Picking a crystal from films that contain aluminium by its ionisation energy

Which of 12 films that contain aluminium had an ionisation energy of 5.458 eV, within 0.050 eV? To find out, we calculated the ionisation energy of one candidate at a time, using PBEsol in GPAW. The following table shows the band gap for each candidate, taken from earlier calculations.

| candidate | crystal structure | film | band gap (eV) |
|---|---|---|---|
| Al2In2BAs5(010) | Cm | 4.0 Å | 1.6 |
| AlGa2SbAs2(100) | Pmn2_1 | 4.1 Å | 1.5 |
| AlInTeC(11-20) | R3m | 3.9 Å | 1.4 |
| AlFeF5(100) | Immm | 3.6 Å | 0.4 |
| GaAlSb2(100) | P-4m2 | 15.2 Å | 0.5 |
| AlInSbP(11-20) | R3m | 6.4 Å | 0.3 |
| LiAlS2(11-20) | P3m1 | 11.3 Å | 2.4 |
| AlH3(11-20) | R-3c | 6.6 Å | 2.2 |
| Al2CuSiN4(11-20) | P-6m2 | 6.3 Å | 0.4 |
| Al2AsP(11-20) | P3m1 | 9.8 Å | 1.6 |
| AlBAs2(11-20) | R3m | 9.2 Å | 0.3 |
| AlCdAsSe(11-20) | R3m | 6.2 Å | 1.1 |

We used a trend seen in earlier results for films that contain aluminium: those with a larger band gap mostly had a higher ionisation energy. This guided which candidate we picked.

We began with AlGa2SbAs2(100) and obtained an ionisation energy of 5.229 eV. The result was below the target. We therefore picked Al2In2BAs5(010), with a larger band gap of 1.6 eV, and got 5.432 eV. Its result fell within the tolerance of the target, and we ended the search after two runs.